Which of 11 crystals that contain scandium has a formation energy of -3.4205 eV/atom, within 0.1000 eV/atom? To find out, the formation energy is calculated with MACE-MPA-0 in MACE, one candidate at a time.

Each candidate's mean nearest-neighbour distance has been calculated before. The values are as follows.

| candidate | structure | mean nearest-neighbour distance (Å) |
|---|---|---|
| Sc3AlGaN5 | R3m | 2.1675 |
| ScAgSe2 | P4/mmm | 2.7781 |
| LaScAl2O6 | P4/mmm | 1.9987 |
| Sc2GaN3 | Immm | 2.1777 |
| ScNb2 | P6_3/mmc | 2.8185 |
| MgScAu6 | P-3m1 | 2.9344 |
| YScAl2O6 | P-3m1 | 1.9361 |
| LaScAl2O6 | R32 | 1.9771 |
| Sc2Ga5InN8 | P-42m | 2.0070 |
| ScBN2 | C2/m | 1.6444 |
| ScAlN2 | Cm | 2.0835 |

Among crystals that contain scandium, a larger mean nearest-neighbour distance has mostly gone with a higher formation energy in earlier results, and the search uses this to pick candidates.

Calculated first, LaScAl2O6 (P4/mmm) yields a formation energy of -3.2258 eV/atom. The result is too high. Aiming lower, we pick a candidate with a smaller mean nearest-neighbour distance, namely YScAl2O6 with 1.9361 Å, and obtain -3.3770 eV/atom. This is the crystal the search was looking for, found after two runs.